Which of 13 crystals that contain silicon has a density of 2.92 g/cm³, within 0.30 g/cm³? We calculate the density with MACE-MPA-0 in MACE 0.3.16, one candidate at a time.

The following table gives the known mean atomic mass for each candidate.

| candidate | mean atomic mass (u) |
|---|---|
| CoWSi2 (P4/mmm) | 75 |
| HfSi2 (P6/mmm) | 78 |
| ZnSiN2 (P3m1) | 30 |
| HfSi3O8 (P3m1) | 33 |
| Hf3PtSi4 (Pm) | 105 |
| ZnIn2SiO6 (P-6m2) | 42 |
| Ru2Si (P-62m) | 77 |
| WSi2GeO8 (P3) | 37 |
| Ti2SiGe3 (Pc) | 57 |
| MgSiN2 (Pna2_1) | 20 |
| Si9Pb (I-4m2) | 46 |
| Ti5NiSi2B (Amm2) | 41 |
| ZrHfCo4Si4 (Cmmm) | 62 |

To choose the next candidate, we use a trend seen in earlier results for crystals that contain silicon: those with a higher mean atomic mass mostly have a higher density.

We start with Si9Pb. Its density is 3.45 g/cm³. We need a lower result, which points to a lower mean atomic mass. ZnIn2SiO6, with 42 u, gives 5.70 g/cm³. The result for ZnIn2SiO6 is further off, although the rule of thumb said otherwise. This shows that the mean atomic mass does not tell the whole story. We go on. We need a lower result, which points to a lower mean atomic mass. MgSiN2, with 20 u, gives 3.07 g/cm³. That is close enough to the target of 2.92 g/cm³, so the search ends with this crystal after three runs.